Calculations with PBEsol in GPAW are used to search 15 crystals of space group R-3 for one with a formation energy of −2.827 eV/atom, within 0.100 eV/atom. Only one candidate is calculated at a time.

For each candidate, the mean nearest-neighbour distance has been calculated previously. These values are collected in the table.

```
candidate   mean nearest-neighbour distance (Å)
Al2O3                                      1.86
Ba2BiSbO6                                  2.18
AlCoO3                                     1.87
LiNbS3                                     2.37
SbTe3H                                     2.39
Li2NbBiSe6                                 2.60
Cr2S3                                      2.34
InBiO3                                     2.19
TiTa6                                      2.82
NbAl10Co                                   2.68
Li6WO6                                     1.93
InAgGe2O6                                  2.01
ZnSnO3                                     2.03
MgSiO3                                     1.82
SnSiO3                                     1.86
```

Earlier results for crystals of space group R-3 show a tendency for a larger mean nearest-neighbour distance to go with a higher formation energy, and this tendency guides the search. The first candidate is AlCoO3, and its formation energy is found to be −2.005 eV/atom. This is too high, so a crystal with a smaller mean nearest-neighbour distance is taken next: MgSiO3, whose mean nearest-neighbour distance is 1.82 Å. It gives −2.789 eV/atom. The search is concluded here, as this crystal gives the required value.